Which biaxial strain in the (11-20) plane gives CoO (R-3m) a volume per atom of 8.68 Å³? A result within 0.02 Å³ counts as a hit. Runs are made with PBEsol in Quantum ESPRESSO 7.5. The calculations can be done only at -2, -1, 0, +1 and +2 %.

The first run is at −2 %. It gives 8.62 Å³.
So far the result is too low. Since stretching a crystal usually gives it more volume, we move to 0 %. The result is 8.75 Å³.
A straight line through the last two runs reaches the target at about −1.1 %. The nearest available setting is −1 %. It gives 8.68 Å³.
The result agrees with 8.68 Å³ within the tolerance. The search ends after three runs.